Here the band gap of SnO2 (rutile) should come out at 0.75 eV, within 0.04 eV. The unknown is the biaxial strain in the (100) plane. We search for it with PBEsol runs in the unnamed code. We can only run the calculations at -3, -1.5, 0, +1.5 and +3 %.

Run one, at -1.5 %, returns 1.11 eV. That is too high. One run cannot show which way to go, so we try a second setting, at 0 %. It gives 0.92 eV.

On a straight line through the last two results, the target lies at about +1.3 %. At +1.5 %, the nearest available setting, we get 0.77 eV. The result falls within the tolerance. No further runs are needed.